# Minimum direct gap screening across crystals of two elements

Target: a minimum direct gap of 5.9 eV, within 0.2 eV, among 12 crystals of two elements. Each candidate is calculated separately with PBEsol in FLEUR MaX-R8.1. Structures: relaxed with LDA prior to the calculations reported here.

Candidates and their known mean atomic mass:

| candidate | structure | mean atomic mass (u) |
|---|---|---|
| BSb | zinc blende | 66.28 |
| BP | zinc blende | 20.89 |
| NaF | P6_3/mmc | 20.99 |
| AlSb | wurtzite | 74.37 |
| Ta2O5 | Cmmm | 63.13 |
| K2S | antifluorite | 36.75 |
| RbBr | CsCl type | 82.69 |
| Al2O3 | R-3c | 20.39 |
| Hf3N4 | Fd-3m | 84.50 |
| GeS | R3m | 52.34 |
| AlN | NiAs type | 20.49 |
| Na2Te | P6_3/mmc | 57.86 |

The selection uses a trend seen in earlier results for crystals of two elements: a higher mean atomic mass mostly comes with a smaller minimum direct gap.

Hf3N4 is taken first. Result: 0.9 eV. Since the result falls short of the target, the search turns to NaF, whose mean atomic mass is lower, at 20.99 u. Its result is 5.8 eV. This meets the target within the tolerance, and the search among the crystals ends here.